**Finding the biaxial strain in the (0001) plane that gives TiFeO3 (R3c) a chosen mean nearest-neighbour distance**

At which biaxial strain in the (0001) plane does the mean nearest-neighbour distance of TiFeO3 (R3c) reach 1.9367 Å, within 0.0005 Å? We answer this with PBE calculations in VASP. The calculations cover only the settings -1, -0.5, 0, +0.5 and +1 %.

A first calculation at 0 % returns 1.9408 Å. So far the value is too high. Given that stretching a crystal usually moves its atoms apart, the search turns to -1 %, where the calculation yields 1.9345 Å. Drawing a straight line through the last two results, we expect the target at about -0.65 %. The nearest setting we can use is -0.5 %, which yields 1.9370 Å. This lies within the tolerance, and the search ends after three runs.